The search covers 15 crystals that contain selenium. The goal is a band gap of 2.29 eV, within 0.08 eV. Each candidate is calculated in turn with HSE06@PBE in GPAW. The crystal structures used here were relaxed beforehand with r2SCAN.

The candidates and their known mean atomic mass are as follows:

```
candidate      structure  mean atomic mass (u)
Cd5Te4Se             R3m                115.14
MgCd2Se2S           P2_1                 73.19
Cd5Te4Se            Imm2                115.14
NaLiNb2Se6          Amm2                 68.96
Cd3HgSe2S2          Pmm2                 94.99
Cd3SeS2               R3                 80.05
Mg2Zn2SeS3          P3m1                 44.32
Au3AsSe3             R3c                128.96
Zn2Cd4Se5S          P3m1                 83.94
Mg3Zn2CdSe3S3       P31m                 54.10
Na6B2Se5S             P1                 41.89
Na4Mg2SeS3          Fmm2                 31.57
Pb8Se5S3            P2/m                134.29
K6NbSbSe8             R3                 67.56
Bi2Se2ICl         Pmn2_1                123.04
```

The candidates are crystals that contain selenium. In earlier results for such crystals, a higher mean atomic mass mostly went with a smaller band gap. This rule guides the search.

The first calculation, for Zn2Cd4Se5S, gives 1.50 eV. The result lies below the target. Next is Mg3Zn2CdSe3S3, with a lower mean atomic mass of 54.10 u. It gives 2.76 eV. Joining the last two results with a straight line gives a target mean atomic mass of about 65.23 u. Next is K6NbSbSe8, the closest left at 67.56 u. It gives 2.40 eV. A linear estimate from the last two results gives a mean atomic mass of about 71.67 u. The nearest remaining candidate is MgCd2Se2S, with 73.19 u. Its result is 2.33 eV. This is the crystal that was sought. The search ends.